The task is to find, among 13 crystals of three elements, one with a minimum direct gap of 4.511 eV ± 0.100 eV. The candidates are calculated one after another with G0W0@PBE in VASP 6.6.1. The structures were not relaxed with the method used here but were obtained earlier with PBEsol.

The mean atomic mass of each candidate is known beforehand. The values are:

| candidate | mean atomic mass (u) |
|---|---|
| Zr3TiO8 (I-42m) | 37.46 |
| K2PtCl6 (Fm-3m) | 54.00 |
| NaMgAs (P4/nmm) | 40.74 |
| NaZnAs (P4/nmm) | 54.43 |
| ZnBeS2 (P3m1) | 34.63 |
| Na2NiO2 (Immm) | 27.33 |
| Al2InN3 (I-4m2) | 35.13 |
| NaAlS2 (I4_1/amd) | 28.52 |
| ScAlN2 (R-3m) | 24.99 |
| BaTiSe3 (P3m1) | 84.42 |
| LiNbO3 (R-3c) | 29.57 |
| LiZnSb (half-Heusler) | 64.69 |
| ScAl5N6 (P3m1) | 21.99 |

For crystals of three elements, earlier results suggest that a higher mean atomic mass usually comes with a smaller minimum direct gap, so the choice follows that trend.

1. The first candidate is BaTiSe3. Its minimum direct gap comes out as 1.409 eV.
2. The result is below the target. The next candidate should have a lower mean atomic mass, and NaMgAs (mean atomic mass 40.74 u) gives 1.884 eV.
3. The last value is too low. Choosing a lower mean atomic mass leads to ScAl5N6, with a mean atomic mass of 21.99 u, which gives 4.516 eV.

Since this value is within the tolerance of the target, the crystal is the one sought, found after three runs.